The goal is to find the biaxial strain in the (110) plane that brings the volume per atom of K2Te (antifluorite) to 46.056 Å³, with a tolerance of 0.060 Å³. Each run is a PBE calculation in ABINIT 10.8.3. The settings you can choose from are -1, -0.5, 0, +0.5 and +1 %, and nothing in between can be run.

Starting at +0.5 %, we obtain 46.901 Å³. At this point the result is too high, and stretching a crystal usually gives it more volume. The search therefore continues with −0.5 %, which yields 46.334 Å³. From a straight line through the last two points, the target should lie near −0.99 %. The closest setting we can use is −1 %, and there the result is 46.051 Å³. That meets the target of 46.056 Å³ within the tolerance, and the search ends.